Our question is simple to state: what share of Cl replaced by Br brings the mean nearest-neighbour distance of HfTiCl8 (P2) to 2.3370 Å, to within 0.0070 Å? Calculations with PBE+D3(BJ) in GPAW will tell us. Runs are available at 0, 12.5, 62.5, 75 and 100 % and at no other settings.

To begin, we try 100 %. The result is 2.4831 Å.
The value from the first run, made at the end of the range, is too high. The remaining settings all lie on one side, so 75 % comes next. It yields 2.4519 Å.
That was a step the right way but too small. Going on to 62.5 % gives 2.4167 Å.
Drawing a straight line through the last two results, we expect the target near 34 %. We run at 12.5 %, the closest setting we can use, and get 2.3394 Å.
This lies within the tolerance, so we are done.